Question: at which biaxial strain in the (001) plane does the Fermi velocity of TiCo (CsCl type) reach 4.23 ×10⁵ m/s, within 0.01 ×10⁵ m/s? Answered by calculations with rMS-RPBEl in VASP 6.6.1. Geometries come from an earlier relaxation with PBEsol. Settings that can be run are limited to -3, -1.5, 0, +1.5 and +3 %.

The first calculation, at 0 %, yields 4.26 ×10⁵ m/s. With the value too high and only one run so far, the next run is at +3 %. It gives 4.16 ×10⁵ m/s. A straight line through the last two runs reaches the target at about +0.9 %. Nearest available setting +1.5 %: 4.23 ×10⁵ m/s. That meets the target 4.23 ×10⁵ m/s within tolerance. Search stopped after three runs.